Which of 12 crystals of three elements has a shear modulus of 22 GPa, within 2 GPa? The shear modulus is calculated with PET-OMat-S in UPET 0.3.1, one candidate at a time.

We start from known values. The mean nearest-neighbour distance of each candidate has been calculated before, and the table shows the results.

| candidate | mean nearest-neighbour distance (Å) |
|---|---|
| NbCoSi2 (P4/mmm) | 2.5788 |
| MoGe2C3 (P6_3mc) | 1.9966 |
| LaTiGa4 (P6/mmm) | 2.7226 |
| Ga2CuPt (P4/mmm) | 2.6824 |
| Mn2PbSb (P-6m2) | 2.7824 |
| LiRu3Si2 (P6/mmm) | 2.5484 |
| CoAu3Sn4 (P2/m) | 2.6769 |
| Al5NiCu (R3m) | 2.6087 |
| Zr6TeSe5 (P-62m) | 2.7550 |
| Ni3SiGe (Cmcm) | 2.3340 |
| BaHfTe3 (Pnma) | 3.0021 |
| Na5Cd2As3 (I4/mmm) | 2.9566 |

Earlier calculations on crystals of three elements show that the shear modulus mostly decreases as the mean nearest-neighbour distance increases. This rule, which we apply only to crystals of three elements, guides the choice.

The first candidate is MoGe2C3, and its shear modulus comes out as 85 GPa. We are above the target, so we move to Zr6TeSe5, with a larger mean nearest-neighbour distance of 2.7550 Å. Its result is 75 GPa. Too high. We therefore choose BaHfTe3, whose mean nearest-neighbour distance is larger (3.0021 Å), and find 21 GPa. This crystal meets the requirement, and we stop here after three runs.